Which of 12 crystals that contain boron has a minimum direct gap of 1.0 eV, within 0.2 eV? I calculate the minimum direct gap with rSCAN in VASP, one candidate at a time. For the structures themselves I relied on a prior relaxation with PBEsol.

Below is the mean atomic mass of all candidates, known before the search.

| candidate | structure | mean atomic mass (u) |
|---|---|---|
| ScGa2BN4 | Cm | 31 |
| ScIn2BN4 | Cm | 43 |
| Sc2B3N5 | R3m | 19 |
| BN | zinc blende | 12 |
| Al2BAs3 | P3m1 | 48 |
| Y2ScBN4 | Cm | 36 |
| Al2BAsP2 | P3m1 | 34 |
| Al2B3N5 | R3m | 16 |
| BC2N | P222_1 | 12 |
| AlB3As4 | P-43m | 45 |
| KBe2BO3F2 | R-3c | 17 |
| Sc2In2BN5 | R3m | 40 |

Earlier results for crystals that contain boron show that those with a higher mean atomic mass mostly have a smaller minimum direct gap. I use this to choose the next candidate.

Starting with BN, I find 9.5 eV.

Since the value is too high, I move to AlB3As4, whose mean atomic mass is higher at 45 u. The result is 1.0 eV.

The result for AlB3As4 is 1.0 eV, which meets the target. I stop here after two runs.